This workflow searches for the biaxial strain in the (001) plane that brings the band gap of B4PN3 (Cm) to 0.832 eV (tolerance 0.030 eV). Each run is a PBEsol calculation in VASP 6.6.1. The workflow supports runs at the following settings only: -1.5, -0.75, 0, +0.75 and +1.5 %.

At 0 %, the initial run yields 1.065 eV.
The value is above the target. With only one point, the direction is not yet known, so the next run is at -1.5 %, giving 0.730 eV.
Drawing a straight line through the two most recent points suggests about -1.04 %. The closest setting that can be used is -0.75 %, yielding 0.899 eV.
No setting meets the tolerance. The target of 0.832 eV lies between the results for the neighbouring settings -1.5 % and -0.75 %, but neither is close enough. The nearer is -0.75 %, at 0.899 eV. A straight line between the two results reaches the target at about -1.05 %.